### The volume per atom of crystals of three elements and the search for a target value

We searched 11 crystals of three elements for one with a volume per atom of 24.26 Å³, within 0.80 Å³. Each candidate was calculated in turn with PET-OMAD-S in UPET.

Below, the candidates are listed with their known mean atomic mass.

```
candidate  structure  mean atomic mass (u)
Ta6CN2          P312                 125.1
Mg5Te3Se2      I-4m2                  66.2
CuSbS2          R-3m                  62.4
TaSi4C5          R3m                  35.3
AlGaS3           R3c                  38.6
Sc3HfN4        Pm-3m                  46.2
LiInS2          Pmmm                  46.5
Cu5AuSn6       P-3m1                 102.2
Ba4BiSb         I4mm                 146.7
AlGaS3            Cm                  38.6
Zn4TeSe3       P-43m                  78.3
```

Among crystals of three elements, a higher mean atomic mass mostly goes with a larger volume per atom, according to earlier results. This trend guided the search. We began with Mg5Te3Se2, which gives 30.31 Å³. To lower the result, we chose AlGaS3 (R3c), whose mean atomic mass is lower (38.6 u). This gives 17.52 Å³. A straight line through the last two results points to a mean atomic mass near 53.1 u. The nearest candidate left is LiInS2 (46.5 u), and it gives 23.76 Å³. The result lies within the tolerance. This crystal is the one sought for a target of 24.26 Å³, found after three runs.